**Finding the pressure that gives Pt2Si (I4/mmm) a chosen density**

My aim was to find the pressure for which the density of Pt2Si (I4/mmm) comes to 15.28 g/cm³ with an accuracy of 0.02 g/cm³. I did this with PBEsol in VASP. Only 0, 2.5, 5 and 7.5 GPa could be used as settings in my runs.

My first run, at 7.5 GPa, gave 15.60 g/cm³. The value so far was too high. Since pressure raises the density, I moved to 5 GPa, which gave 15.45 g/cm³. Using the last two runs for a linear estimate, I expected the target at roughly 2.2 GPa. At 2.5 GPa, the closest setting I had, the result was 15.29 g/cm³. That is close enough to the target of 15.28 g/cm³, and the search ended after three runs.